# Setting the transverse strain of Mg3TeSeS (P3m1) by adjusting the strain along [11-20] under uniaxial stress

We want the strain along [11-20] under uniaxial stress at which Mg3TeSeS (P3m1) has a transverse strain of 0.333 %, give or take 0.030 %, and find it with PBE in VASP. The runs are restricted to -1, -0.5, +0.5 and +1 %. No other settings can be used.

The search begins with a run at -0.5 %, giving 0.160 %. So far the result is too low, and we know that a crystal that is stretched in one direction usually shrinks across it. That points to -1 % as the next setting. It gives 0.317 %. This meets the target of 0.333 % within the tolerance, so no further runs are needed.